The task is to find the biaxial strain in its plane at which the band gap of Al2SeS (single layer) reaches 1.82 eV, within 0.02 eV. PBEsol calculations in the unnamed plane-wave code provide the answer. The available runs cover 0, +1.5, +3 and +6 % and no settings in between.

We start at +1.5 % and obtain 1.88 eV. Too high. Since one point does not fix the direction, a second run at +6 % follows and yields 1.56 eV.

A linear estimate from the last two results points to roughly +2.3 %, so the next run goes to +3 %, the closest available setting, and returns 1.78 eV. The search ends without a match. Settings +1.5 % and +3 % are neighbours and bracket the target of 1.82 eV, yet both results fall outside the tolerance. Setting +3 % comes closest with 1.78 eV. Linear interpolation between the two places the target at about +2.4 %.

The table below gives the full sequence of runs, in the order in which we made them.

```
strain (%)  band gap (eV)
1.5                  1.88
6                    1.56
3                    1.78
```